This memo records a search for the biaxial strain in the (0001) plane at which ZnSiO3 (R32) has a minimum direct gap of 3.704 eV, within 0.007 eV, using PBEsol in GPAW. Runs are available only at the following settings: -1.5, -1, -0.5 and 0 %.

Run 1 at 0 %: 3.564 eV. The first run used an end setting of the range and the result was too low. Only settings on one side remain. The next run uses -1 %, which gives 3.659 eV. By a linear estimate, the target lies at about -1.47 %. Running at the nearest available setting, -1.5 %, gives 3.701 eV. This is within tolerance of the target, and the search ends.